We look for the biaxial strain in its plane at which ReMoSe4 (single layer) has a density of states near the Fermi level of 0.502 states/eV per atom, within 0.007 states/eV per atom, using PBE in VASP. All calculations start from structures relaxed with PBEsol. The set of possible settings is limited to 0, +1, +2 and +3 %.

Starting at 0 %, we get 0.424 states/eV per atom. An extreme setting was used first, and the result was too low. The remaining candidates all lie on one side of it. Next is +2 %, with a result of 0.501 states/eV per atom. This is within the tolerance, so the search ends here.